Target: a volume per atom of 28.749 Å³ ± 0.070 Å³ for Sb2TeSe2 (R-3m). Runs with optB88-vdW in VASP vary the pressure until the target is met. Runs are possible only at 0, 0.5, 1 and 2 GPa.

We start at 0 GPa and get 29.501 Å³. Because pressure lowers the volume per atom, a value that is too high calls for a step toward 1 GPa. That run yields 28.757 Å³. The value falls within the tolerance. No further run is needed.